The task is to find, among 16 crystals of space group Pm-3m, a crystal whose bulk modulus is 219.02 GPa, within 8.00 GPa. Each candidate is calculated in turn with PET-OMat-S as implemented in UPET 0.3.1.

The volume per atom of each candidate is known from earlier calculations and is listed in the following table.

```
candidate,volume per atom (Å³)
Mg3AsH3,17.219
Ti4CN3,9.748
CoNi3Si8,13.097
CoRu3Si8,14.709
InFe3C,11.422
Cr4C3N,8.538
Ba3SrO4,21.144
ZnCd3N,19.954
Fe14CoPd,11.877
MgZn3Se4,19.801
Ti8Mn4Be3Os,13.329
Pb4Te3S,33.575
ScRu3C,13.559
Ba4SeS3,34.604
Nb15In,18.544
Sc3SnN,17.792
```

For crystals of space group Pm-3m, earlier results indicate that the bulk modulus is mostly lower when the volume per atom is larger. The search makes use of this.

The search begins with Ba3SrO4. Its bulk modulus is 69.45 GPa. This is too low, so a crystal with a smaller volume per atom comes next: Cr4C3N, whose volume per atom is 8.538 Å³. It gives 217.38 GPa. This crystal matches the target of 219.02 GPa within the tolerance and is the one that was looked for.